The Fermi velocity of MgAg (CsCl type) should reach 13.19 ×10⁵ m/s within 0.02 ×10⁵ m/s. The pressure is varied to find the point. Method: PBEsol, program: VASP. The available settings are 0, 5, 10 and 15 GPa. No others can be run.

The first run is at 0 GPa. It gives 12.87 ×10⁵ m/s.

Run one was at an extreme setting. The value was below the target. Only one direction is left to search. 10 GPa was tried next. Result: 13.10 ×10⁵ m/s.

By a straight line through the last two results, the target lies near 13.9 GPa. 15 GPa is the closest setting available. It yields 13.19 ×10⁵ m/s.

This lies within the tolerance. The search ends.